Minimum direct gap across crystals of space group P3m1: a search for a target value

The target is a minimum direct gap of 1.6 eV, with a tolerance of 0.1 eV. We compute candidates from 13 crystals of space group P3m1 one after the other, using r2SCAN+D3(BJ) in VASP 6.6.1. The structures come from a prior relaxation with PBE.

For each candidate we already know the mean atomic mass, given below:

| candidate | mean atomic mass (u) |
|---|---|
| Zn5CdSe3S3 | 64.4 |
| MgZnCdS3 | 49.7 |
| Zn2SeS | 60.4 |
| Ga3As2P | 65.0 |
| AlB5N6 | 13.8 |
| ZnCdSe2 | 83.9 |
| AlGaInAs3 | 72.7 |
| AlGaIn2As4 | 78.3 |
| Al2AsP | 40.0 |
| Mg2Cd2HgTe5 | 111.2 |
| AlIn2AsP2 | 65.6 |
| Zn5PbSe3S3 | 72.3 |
| AlGaIn2N4 | 47.8 |

Among crystals of space group P3m1, a higher mean atomic mass has mostly gone together with a smaller minimum direct gap in earlier results, and the search makes use of this.

The first candidate is AlIn2AsP2, and its minimum direct gap comes out as 1.3 eV.

To raise the result, we pick Zn2SeS, whose mean atomic mass is lower at 60.4 u. The calculation gives 1.9 eV.

Since the result is too high, we go to a higher mean atomic mass: Ga3As2P, at 65.0 u, gives 1.0 eV.

Since the result is too low, we go to a lower mean atomic mass: Zn5CdSe3S3, at 64.4 u, gives 1.6 eV.

We accept Zn5CdSe3S3, which gives 1.6 eV and thus meets the target after four runs.